For GeO2 (rutile), the aim is a band gap of 1.382 eV, within 0.020 eV. The question is what biaxial strain in the (001) plane gets there, and PBEsol calculations in VASP 6.6.1 answer it. The search is confined to -1.5, 0, +1.5 and +3 %, as these are the only settings at which runs can be made.

Starting at 0 %, the calculation gives 1.561 eV. The value is above the target. With a single point the direction is unclear, so the next run is at -1.5 %, giving 1.718 eV.

A linear estimate puts the target at about +1.7 %. With +1.5 % as the closest available setting, the calculation returns 1.437 eV. That was a move in the right direction, only too short. A run further on, at +3 %, yields 1.351 eV. The two neighbouring settings +1.5 % and +3 % straddle the target of 1.382 eV, but neither result is close enough to count. The smaller miss belongs to +3 %, with 1.351 eV. Joining the two results with a straight line puts the target at about +2.5 %.

All the runs mentioned so far appear in the table below, listed in the order in which they were made.

| strain (%) | band gap (eV) |
|---|---|
| 0 | 1.561 |
| -1.5 | 1.718 |
| 1.5 | 1.437 |
| 3 | 1.351 |